Which of these 14 crystals that contain barium comes to a formation energy of -2.44 eV/atom within 0.09 eV/atom? Candidates are taken one at a time, with r2SCAN calculations in VASP.

For guidance, the known mean atomic mass of each candidate:

```
candidate   structure  mean atomic mass (u)
Ba2CoWO6        Fm-3m                 61.34
Ba2HI2F        P2_1/m                 91.41
BaCaTi2O6        P4mm                 36.91
Ba3CaRu2S9      P-3m1                 62.85
BaHf2PbO6      P4/mmm                 79.75
BaTaNO2        P4/mmm                 72.86
Ba2SrTi3O9       Cmmm                 43.32
BaCuSb       P6_3/mmc                107.55
Ba2SnPbO6      P4/mmm                 69.66
Ba2TiRuO6       Fm-3m                 51.96
Ba2NbSnO6        I4/m                 58.23
Ba2TiPbO6      P4/mmm                 62.57
BaSrHf2O6        Imm2                 67.79
BaSr2Sn3O9      P-3m1                 54.18
```

Among crystals that contain barium, a higher mean atomic mass has mostly gone with a higher formation energy in earlier results. The search uses this as a guide.

The first candidate is Ba2TiPbO6, and its formation energy comes out as -2.68 eV/atom.

Since that is too low, BaSrHf2O6 is run next for its higher mean atomic mass (67.79 u). It gives -3.74 eV/atom.

With BaSrHf2O6 the value moved away from the target rather than towards it, which shows that mean atomic mass is not the whole story. The search continues. As the result is below the target, the next candidate should have a higher mean atomic mass. Ba2HI2F, at 91.41 u, comes out at -2.41 eV/atom.

This is the crystal we were looking for, so the search stops here.